**Finding a wanted density among crystals that contain bismuth**

Using PET-OMat-S in UPET, I calculate the density of one candidate at a time until one of 9 crystals that contain bismuth reaches 7.457 g/cm³, within 0.100 g/cm³.

As a guide, here is the known mean atomic mass of each candidate.

| candidate | mean atomic mass (u) |
|---|---|
| TmNiBi (half-Heusler) | 146 |
| BeBi3PS4 (P-43m) | 88 |
| YBi2 (Cmcm) | 169 |
| InPd2BiSb2 (R3m) | 130 |
| SrBi2O6 (P-31m) | 67 |
| LiCdBi (P4/nmm) | 109 |
| LaMnBiAs (I4/mmm) | 119 |
| Ga4In4BiSb3As4 (R3m) | 101 |
| Bi2SiO5 (Cmc2_1) | 66 |

Earlier results on crystals that contain bismuth link a higher mean atomic mass to a higher density in most cases, and I rely on that when picking candidates.

My first calculation is for SrBi2O6, and it gives 6.615 g/cm³.

Too low, so the next candidate should have a higher mean atomic mass. I pick BeBi3PS4, with 88 u, which gives 5.897 g/cm³.

Contrary to the rule of thumb, BeBi3PS4 takes the value further from the target. Evidently the mean atomic mass does not decide everything, and I continue. To bring the value up, I go to a crystal with a higher mean atomic mass: LaMnBiAs (119 u). It gives 7.915 g/cm³.

Fitting a straight line through the two latest results, I estimate a mean atomic mass of about 112 u. No remaining crystal is closer than LiCdBi, with 109 u, which gives 7.527 g/cm³.

So this is the crystal the search was after, and I stop here.